Search among crystals of three elements for a given band gap

Target for this search: a band gap of 2.01 eV, within 0.09 eV, among 13 crystals of three elements. The candidates are calculated one by one with PW91 in SIESTA 5.4.2.

From previous calculations, the following values of the formation energy are known for the candidates.

| candidate | structure | formation energy (eV/atom) |
|---|---|---|
| GaCuO2 | P6_3/mmc | -1.33 |
| ZrZnO3 | C2/m | -2.65 |
| KAgBr2 | P-3m1 | -1.18 |
| NbMoN2 | P-6 | -0.92 |
| AlInO3 | R-3c | -2.27 |
| ScGaN2 | R-3m | -1.17 |
| HfNb2N3 | I4/mmm | -1.52 |
| Co2PdSi6 | Immm | -0.33 |
| SrAu2O4 | I4_1/a | -1.20 |
| Na3CuCl4 | P-43m | -1.63 |
| Al2PtRh | C2/m | -0.77 |
| ZnPtAs2 | R3m | 0.06 |
| In5Sb4N | R3m | 0.08 |

In earlier work on crystals of three elements, crystals with a higher formation energy have mostly shown a smaller band gap. The next candidate is chosen with this in mind.

The search began with ZnPtAs2. Its band gap came out as 0.00 eV. The result falls short of the target. The next candidate is therefore SrAu2O4, whose formation energy is lower at -1.20 eV/atom. Its result was 1.40 eV. A linear estimate from the last two results placed the target at a formation energy of about -1.75 eV/atom. The nearest candidate left was Na3CuCl4 (-1.63 eV/atom), which gave 2.00 eV. This identifies the crystal in question, and no further candidates were examined.